At which biaxial strain in the (10-10) plane does the volume per atom of AlNi2Ag (P3m1) come to 13.86 Å³, within 0.02 Å³? The question was answered with EAM calculations carried out in LAMMPS 22 Jul 2025. Runs are available at -3.6, -2.4, -1.2 and 0 % and at no other settings, which means the setting in question can only be one of these.

The initial run is made at 0 % and gives 14.17 Å³. It is known that stretching a crystal usually gives it more volume. With the current value too high, this pointed the search toward -2.4 %, and the run there gave 13.86 Å³. Since the value is within the tolerance, the search ends at this run, having used two runs in total.